**Determination of the share of Si replaced by Ge required for a target lattice parameter a in Si2Sn (C2/m)**

The aim was to identify the share of Si replaced by Ge at which Si2Sn (C2/m) has a lattice parameter a of 13.55 Å, within 0.02 Å. To this end, r2SCAN calculations were carried out with the unnamed code. Runs can be performed only at the settings 0, 25, 50, 75 and 100 %, and no intermediate values are accessible.

A first run at 25 % gave 13.64 Å. The first result is above the target, so a second point at 50 % was calculated to find the direction of change. A value of 13.74 Å was obtained. The target is reached at about 2 % according to a straight line through the last two results. At 0 %, the closest available setting, 13.54 Å was found. The deviation from the target of 13.55 Å is smaller than the tolerance, and the search was stopped at this point.

A complete list of the runs, given in the order of execution, is provided in the table below.

```
share replaced (%)  a (Å)
25                  13.64
50                  13.74
0                   13.54
```